Tuning the volume per atom of GaAl3N4 (Pm) by share of Al replaced by Sc

At what share of Al replaced by Sc is the volume per atom of GaAl3N4 (Pm) equal to 11.91 Å³, within 0.10 Å³? We answer with PBE runs in Quantum ESPRESSO. Runs are possible only at 0, 33.3, 66.7 and 100 %.

At 66.7 %, the first run gives 12.74 Å³. Too high. A single run does not tell the direction, so we try 100 % as well and get 13.03 Å³. Moving this way made things worse. A run at 33.3 %, on the other side, gives 11.85 Å³. This lies within the tolerance, so the search ends after three runs.